**Searching among crystals that contain tin for a chosen band gap**

Among 11 crystals that contain tin, the aim is to find one with a band gap of 1.49 eV, within 0.10 eV. The band gap is calculated with rSCAN in GPAW, one candidate at a time. All calculations start from structures that had been relaxed with PBE.

The mean atomic mass of each candidate needs no new calculation. It is given in the table below.

<table>
<tr><th>candidate</th><th>mean atomic mass (u)</th></tr>
<tr><td>SnS2 (Fd-3m)</td><td>60.94</td></tr>
<tr><td>SnPb (I-4m2)</td><td>162.95</td></tr>
<tr><td>SnGeSiC (R3m)</td><td>57.86</td></tr>
<tr><td>Ge3Sn4Pb (P3m1)</td><td>112.49</td></tr>
<tr><td>GeSnO4 (Pmmm)</td><td>42.56</td></tr>
<tr><td>CsSnBr3 (cubic perovskite)</td><td>98.27</td></tr>
<tr><td>SnSb (WC type)</td><td>120.23</td></tr>
<tr><td>Tl2SnPbICl5 (Pmmm)</td><td>103.88</td></tr>
<tr><td>Cs2SnPbICl5 (Pmmm)</td><td>89.59</td></tr>
<tr><td>Si2GeSnO8 (P1)</td><td>31.29</td></tr>
<tr><td>Si3SnO8 (C2)</td><td>27.58</td></tr>
</table>

For crystals that contain tin, the band gap has mostly decreased as the mean atomic mass increased in earlier results. The choice of the next candidate follows this pattern.

The search starts with SnSb, which gives 0.00 eV.

This result is too low. A crystal with a lower mean atomic mass is taken next. This is Cs2SnPbICl5, with a mean atomic mass of 89.59 u, and it gives 1.42 eV.

This crystal meets the target of 1.49 eV within the tolerance. Two runs were needed in total.